Using rigid-ion Morse in LAMMPS, we search for the strain along [010] under uniaxial stress that brings the mean nearest-neighbour distance of ZrTi2GeO8 (P2) to 1.9068 Å, accepting any result within 0.0010 Å. We can run the calculation at -1.5, 0, +1.5 and +3 %, but not at settings between these values.

A first run at 0 % yields 1.8975 Å. Our current value was too low. Physics helps here: stretching a crystal usually moves its atoms apart. That fixes the side of the next setting, +1.5 %, and the run there gave 1.9071 Å. That meets the target of 1.9068 Å within the tolerance, which ends the search after two runs. If we interpolate between the runs, the setting for exactly 1.9068 Å comes out near +1.45 %.